Which of 11 crystals of four elements has an effective hole mass of 1.150 mₑ, within 0.060 mₑ? Candidates are calculated one by one with r2SCAN+rVV10 in the unnamed plane-wave code. These calculations start from structures relaxed with PBEsol. Earlier calculations supply minimum direct gap for all candidates, listed below.

| candidate | structure | minimum direct gap (eV) |
|---|---|---|
| Sr3Zr2TiO9 | Cmmm | 3.34 |
| BaHfAl2O6 | P4/mmm | 3.02 |
| AlIn4As2P3 | R3m | 0.87 |
| Zr2TiSn3O9 | Amm2 | 2.57 |
| TaNbAl2O8 | Cm | 4.37 |
| Mg2ZnHgS4 | Cm | 1.80 |
| Sc3Ga2InN6 | Cm | 1.86 |
| Zr2TiPb3O9 | Amm2 | 3.26 |
| Sr2TiGeO6 | P-3m1 | 2.91 |
| BaHfIn2O6 | P4/mmm | 2.19 |
| HfTiSi4N8 | Pm | 2.56 |

For crystals of four elements, a larger minimum direct gap has mostly gone with a larger effective hole mass in earlier results. That trend steers the selection. Starting with Zr2TiPb3O9, the effective hole mass comes out as 0.557 mₑ. This lies below the target. A crystal with a larger minimum direct gap is tried next: TaNbAl2O8, at 4.37 eV. The result is 2.825 mₑ. A straight line through the last two results puts the target at a minimum direct gap of about 3.55 eV. Closest remaining: Sr3Zr2TiO9 (3.34 eV), giving 1.422 mₑ. Search closed without a match. From the results so far and the selection rule, the wanted crystal should have a minimum direct gap between 3.26 eV and 3.34 eV, but none of the untried candidates falls in that range. Closest result: 1.422 mₑ for Sr3Zr2TiO9.